### Setting the strain along [11-20] under uniaxial stress to get the target volume per atom for Ru (hcp)

I wanted to find the strain along [11-20] under uniaxial stress at which Ru (hcp) has a volume per atom of 13.375 Å³ (tolerance 0.010 Å³), so I ran SIESTA with WC at several settings. Any run I do has to be at one of -1.5, -0.75, 0, +0.75 and +1.5 %, as no other settings are possible.

I began with 0 %, which gave 13.482 Å³. The last result was too high, and since stretching a crystal usually gives it more volume, -0.75 % was the sensible next setting. That run gave 13.428 Å³. Following a straight line through the last two results, I expected the target near -1.49 %. So I tried -1.5 %, the nearest setting, and got 13.375 Å³. Close enough to the target, so I stopped here.